Finding a target surface energy among films that contain magnesium

Target: a surface energy of 0.88 J/m², tolerance 0.04 J/m², among 12 films that contain magnesium. The calculations use PBEsol in Quantum ESPRESSO 7.5 and treat one candidate at a time. Earlier calculations supply the mean nearest-neighbour distances listed here for all candidates.

| candidate | crystal structure | film | mean nearest-neighbour distance (Å) |
|---|---|---|---|
| MgZnO2(110) | P4/mmm | 6.4 Å | 2.1083 |
| MgCd4Te2Se3(11-20) | R3m | 6.6 Å | 2.6197 |
| MgSiO3(100) | C2/m | 10.3 Å | 1.7726 |
| MgTiO3(0001) | R-3 | 9.2 Å | 1.8869 |
| MgAl2(0001) | CdI2 type | 7.2 Å | 2.9604 |
| MgCd4Se5(100) | I-4m2 | 4.3 Å | 2.5476 |
| MgHg2SeS2(11-20) | P3m1 | 4.2 Å | 2.3881 |
| MgAl(001) | Fd-3m | 8.5 Å | 2.8689 |
| Mg2CdO3(010) | Immm | 6.7 Å | 2.1483 |
| Mg4ZnO5(100) | C2/m | 12.9 Å | 2.0001 |
| Mg5ZnO6(100) | C2/m | 6.3 Å | 2.0960 |
| MgSnN2(11-20) | R3m | 6.8 Å | 2.0107 |

Earlier results on films that contain magnesium guide the selection. Where the mean nearest-neighbour distance is larger, the surface energy is mostly lower.

1. The search begins with MgCd4Te2Se3(11-20), whose surface energy is 0.34 J/m².
2. That is too low, so the next candidate has a smaller mean nearest-neighbour distance: Mg2CdO3(010), at 2.1483 Å. It gives 0.75 J/m².
3. From a straight line through the last two points, the target falls at a mean nearest-neighbour distance of about 1.9988 Å. We take Mg4ZnO5(100) (2.0001 Å), the nearest one left, and get 3.08 J/m².
4. A linear estimate points to a mean nearest-neighbour distance of roughly 2.1400 Å. The closest remaining candidate is MgZnO2(110), with 2.1083 Å. It yields 0.86 J/m².

After four runs, MgZnO2(110) gives 0.86 J/m² and meets the target of 0.88 J/m².